For YSn3 (Fm-3m), the aim was to find the pressure at which the mean nearest-neighbour distance came to 3.219 Å, to within 0.002 Å. This was done by calculations with PBEsol, using GPAW. Only the settings 0, 1, 2 and 3 GPa were open to calculation.

The search began at 0 GPa, where the value came out at 3.253 Å. So far the result had been too high. It is known that pressure usually brings the atoms closer together. The search therefore moved to 2 GPa, and this gave 3.219 Å. The result was therefore close enough to the target of 3.219 Å, and no further runs were made.